At which pressure does the mean nearest-neighbour distance of ZrHfN2 (P4/mmm) reach 2.2630 Å, within 0.0010 Å? We answer this with SevenNet-0 calculations in SevenNet. The calculations are limited to a fixed set of settings, namely 0, 3, 6 and 9 GPa.

The first run, at 0 GPa, gives 2.2875 Å. It is well established that pressure usually brings the atoms closer together. With the current value too high, the sensible next choice is 6 GPa, and it yields 2.2711 Å.

A linear estimate through the two most recent results points to about 9.0 GPa. At 9 GPa, the nearest setting available, we get 2.2636 Å. Since this lies within the tolerance, no further runs are needed.